Which of the crystals that contain barium reaches the wanted formation energy?

Which of 12 crystals that contain barium has a formation energy of -1.871 eV/atom, within 0.100 eV/atom? We calculate the formation energy one candidate at a time with PBEsol in VASP 6.6.1.

The table shows the mean nearest-neighbour distance of every candidate, taken from earlier calculations.

| candidate | mean nearest-neighbour distance (Å) |
|---|---|
| BaSrI2F2 (P2_1/m) | 2.71 |
| BaGa2As2 (P2_1/c) | 2.65 |
| BaHfS3 (I4/mcm) | 2.62 |
| BaFe2BiP (I4mm) | 2.48 |
| Ba2Nb2O7 (C2/m) | 1.99 |
| Ba2ZrHfSe6 (P-3m1) | 2.83 |
| Ba3EuSi8 (Cmmm) | 2.68 |
| BaMgSi3 (I-4m2) | 2.78 |
| BaY2PtO5 (Immm) | 2.21 |
| Ba2Zr2Ge3O12 (R-3) | 1.97 |
| BaNaHfBiO6 (F-43m) | 2.23 |
| BaBiO3 (cubic perovskite) | 2.36 |

The choice follows a trend from earlier results for crystals that contain barium: where the mean nearest-neighbour distance is larger, the formation energy is mostly higher.

For BaMgSi3, the first candidate, we get -0.228 eV/atom. Too high. We therefore turn to BaNaHfBiO6, whose mean nearest-neighbour distance is smaller at 2.23 Å, and obtain -2.331 eV/atom. A linear estimate from the last two results suggests a mean nearest-neighbour distance of roughly 2.35 Å. The closest remaining candidate is BaBiO3, with 2.36 Å, whose calculation yielded -1.889 eV/atom. This crystal is the one the search looks for, so it ends here.